Here we look for a crystal with a formation energy of −2.999 eV/atom, within 0.100 eV/atom, among 12 crystals that contain hafnium. One candidate at a time is calculated with PBE using SIESTA 5.4.2. The table below collects the volume per atom for all candidates, known from earlier calculations.

| candidate | volume per atom (Å³) |
|---|---|
| HfPdSn (half-Heusler) | 23.56 |
| Hf4ZnAl6Ag (C2/m) | 17.42 |
| Hf2Cu (I4/mmm) | 18.65 |
| Hf2TiNbSi4 (Pmmm) | 16.57 |
| HfTiO4 (I-4m2) | 13.02 |
| ZrHf5C2N4 (P-3m1) | 12.21 |
| HfTiW2O8 (P1) | 10.77 |
| HfIr2WO8 (Pmmm) | 11.59 |
| Zr3HfO8 (Pmm2) | 11.54 |
| Ca2HfNbO6 (P4/mmm) | 13.47 |
| Mg2ZrHfO6 (P4/mmm) | 13.72 |
| HfNbO4 (R-3m) | 10.76 |

Earlier results for crystals that contain hafnium show that those with a larger volume per atom mostly have a higher formation energy. We can use this to guide the choice. The first candidate is Hf2TiNbSi4, and its formation energy comes out as −0.441 eV/atom. Because the result is too high, we choose HfTiW2O8, whose volume per atom of 10.77 Å³ is smaller. Its result is −2.461 eV/atom. That is too high, so next is a crystal with a smaller volume per atom: HfNbO4, at 10.76 Å³. It gives −3.008 eV/atom. That value is close enough to the target of −2.999 eV/atom, and this crystal is the one the search was after. It took three runs.